**Adjusting thickness of a film with (010) faces to bring Pd5PtSi3 (Amm2) to a target mean nearest-neighbour distance**

I want the thickness of a film with (010) faces at which Pd5PtSi3 (Amm2) has a mean nearest-neighbour distance of 2.4469 Å, to within 0.0010 Å. The runs are MACE-MPA-0 calculations in MACE. The settings available to me are 5.6, 11.1, 16.7 and 22.2 Å, and no others.

The first setting I try is 11.1 Å. Result: 2.4377 Å. Too low, and the direction is unknown after one run. Second run at 22.2 Å: 2.4512 Å. Since the target falls between 11.1 Å and 22.2 Å, the next run is at 16.7 Å, which gives 2.4475 Å. This is close enough to 2.4469 Å, and the search ends.